The question is which of 12 films with (110) faces has an electron affinity of 2.92 eV, to within 0.10 eV. The electron affinity is calculated for one candidate at a time with PBE0@PBE in GPAW 26.7.0. The crystal structures had been relaxed beforehand with PBEsol.

The band gap of each candidate is known from earlier calculations:

```json
[
  {"candidate": "BAs(110)", "crystal structure": "zinc blende", "film": "13.5 Å", "band gap (eV)": 1.71},
  {"candidate": "GaN(110)", "crystal structure": "zinc blende", "film": "7.9 Å", "band gap (eV)": 3.47},
  {"candidate": "NaC(110)", "crystal structure": "I4_1/acd", "film": "11.8 Å", "band gap (eV)": 5.18},
  {"candidate": "Pb3TeSe2(110)", "crystal structure": "I4/mmm", "film": "12.5 Å", "band gap (eV)": 1.78},
  {"candidate": "GaAlN2(110)", "crystal structure": "P4/mmm", "film": "10.3 Å", "band gap (eV)": 2.58},
  {"candidate": "In5Sb2As3(110)", "crystal structure": "–", "film": "11 Å, Sb at the surface", "band gap (eV)": 1.55},
  {"candidate": "ZrHfO4(110)", "crystal structure": "I4_1/a", "film": "5.4 Å", "band gap (eV)": 5.49},
  {"candidate": "MgWO4(110)", "crystal structure": "I4_1/amd", "film": "4.8 Å", "band gap (eV)": 5.96},
  {"candidate": "InAlN2(110)", "crystal structure": "I-42d", "film": "5.0 Å", "band gap (eV)": 2.51},
  {"candidate": "SiGe(110)", "crystal structure": "zinc blende", "film": "5.9 Å, H-capped", "band gap (eV)": 2.82},
  {"candidate": "InAs(110)", "crystal structure": "–", "film": "11 Å, As at the surface", "band gap (eV)": 1.77},
  {"candidate": "Rb4HCl3(110)", "crystal structure": "P4/mmm", "film": "12.9 Å", "band gap (eV)": 4.54}
]
```

Earlier results for films with (110) faces show that those with a larger band gap mostly have a smaller electron affinity, which guides the choice here.

The first candidate is NaC(110), and its electron affinity comes out as 1.08 eV.

Too low. Moving to a smaller band gap, we try SiGe(110) (2.82 eV), which gives 2.58 eV.

On a straight line through the last two results, the target would lie at a band gap of roughly 2.29 eV. Among the remaining candidates InAlN2(110) comes closest, with 2.51 eV. It gives 3.78 eV.

Linear estimate from the last two results: a band gap of about 2.73 eV. The closest remaining candidate is GaAlN2(110), at 2.58 eV, which gives 2.89 eV.

That is the one. Four runs in all.